# Finding the share of Zn replaced by Mg that gives Zn4Cd4Te5Se3 (Pm) a chosen lattice parameter b

The aim is to find the share of Zn replaced by Mg at which Zn4Cd4Te5Se3 (Pm) has a lattice parameter b of 4.4207 Å, within 0.0070 Å. The runs were made with r2SCAN in VASP. The choice is limited to 0, 25, 50, 75 and 100 %, since these are the only settings at which runs can be made.

The result of the first run, at 100 %, is 4.4891 Å. The search began at the edge of the available settings, where the result came out too high. This leaves one direction open, and the run with 50 % gives 4.4214 Å. This is within the tolerance of the target, so the search ends after two runs.